Finding a set density among crystals that contain fluorine

Aim: find which of 13 crystals that contain fluorine has a density of 4.07 g/cm³, within 0.20 g/cm³. The density is calculated with PBE+D3(BJ) in VASP 6.6.1, one candidate at a time.

Each candidate's mean atomic mass is already available:

```
candidate         structure  mean atomic mass (u)
CdHgPF                P-6m2                 90.74
YF3                    Immm                 36.48
BaBiS2F              P4/nmm                 85.89
AgAsNF                  R3m                 53.95
Ca2CdSnF8              P4mm                 38.60
CaCdF4                 Pmmn                 38.08
AuBiNF                 P3m1                109.74
SrPbF4               P4/nmm                 61.80
RbZnF3     cubic perovskite                 41.57
LiPNF                   R3m                 17.73
AlCuCl2F2              P4mm                 33.24
TaSbF8                 C2/m                 45.47
InAgNF                  R3m                 63.92
```

Among crystals that contain fluorine, a higher mean atomic mass mostly goes with a higher density, according to earlier results. We use this to choose the next candidate.

The first candidate, TaSbF8, gives 5.03 g/cm³. The last result is too high, so the search moves to a lower mean atomic mass. AlCuCl2F2 (33.24 u) gives 3.27 g/cm³. A straight line through the last two results puts the target at a mean atomic mass of about 38.80 u. Of the candidates left, Ca2CdSnF8 comes nearest with 38.60 u, and it gives 4.25 g/cm³. The result is within the tolerance. This crystal is the answer. The search took three runs.